The target is a strain normal to the plane of 0.638 % for NaBr (rock salt), with a tolerance of 0.100 %. We vary the biaxial strain in the (111) plane and calculate each setting with PBE in Quantum ESPRESSO 7.5. We can run the calculation at -1.5, -0.75, +0.75 and +1.5 %, and at no other setting.

The search begins at +0.75 %, with a result of -0.607 %. The result so far is too low, and a crystal that is stretched in a plane usually gets thinner across it. On that basis the search continues with -1.5 %, which returns 1.215 %.

A straight line through the last two runs reaches the target at about -0.79 %. The nearest available setting is -0.75 %, which gives 0.608 %. The result lies within the tolerance, which completes the search after three runs.

For reference, every run is collected in the following table in the order it was carried out.

```
strain (%)  normal strain (%)
0.75                   -0.607
-1.5                    1.215
-0.75                   0.608
```